### Selecting from crystals that contain copper by elastic constant C12

The workflow calculates the elastic constant C12 of 10 crystals that contain copper, one at a time. It stops when a result lies within 5.0 GPa of 29.5 GPa. The calculations use r2SCAN in the unnamed plane-wave code.

Each candidate has a formation energy from earlier calculations. These values are collected in the following table.

```
candidate   structure  formation energy (eV/atom)
AlInCu2O4       P-3m1                      −1.699
Cu3Ag3Sn2       P-6m2                       0.113
CuAgSn         I4/mmm                       0.096
CuIr2          I4/mcm                       0.408
NiCu2Ag        P4/mmm                       0.173
AlCuAg           P3m1                      −0.003
Cu2AgRh        P4/mmm                       0.107
CuAgIrRu         P3m1                       0.188
GaCuAg           P3m1                       0.068
Al3CuP2Te2      P-4m2                      −0.549
```

In earlier results for crystals that contain copper, the formation energy and the elastic constant C12 mostly rise together. Candidates with a higher formation energy are therefore expected to have a higher elastic constant C12. This guides the choice.

Candidate one is CuAgSn. It yields 39.9 GPa.

The value is too high. GaCuAg is calculated next, because its formation energy of 0.068 eV/atom is lower. The result is 98.7 GPa.

GaCuAg breaks the expected tendency. Its result is further from the target than before. The formation energy is therefore not the only factor. Since the value is too high, the next crystal needs a lower formation energy. Al3CuP2Te2 has a formation energy of −0.549 eV/atom. Its calculated value is 32.3 GPa.

The target of 29.5 GPa is met by this crystal. The search stops after three runs.